### Setting the minimum optical phonon frequency of MoSnS4 (P-6m2) by means of strain along [0001] under uniaxial stress

The task is to find the strain along [0001] under uniaxial stress at which the minimum optical phonon frequency of MoSnS4 (P-6m2) reaches 32 cm⁻¹, within 1 cm⁻¹. Calculations with PBE+D3(BJ) in GPAW answer this. Calculations are available only at 0, +1.5, +3 and +4.5 %.

The first run is at 0 %. It gives 35 cm⁻¹. A value that is too high came from the first run. That run used a setting at the end of the range. The remaining candidates all lie on one side. +3 % comes next. The result is 28 cm⁻¹. A linear estimate gives about +1.3 %. The run is made at +1.5 %, as close as the settings allow. The result is 32 cm⁻¹. This value is close enough to the target. The search is complete.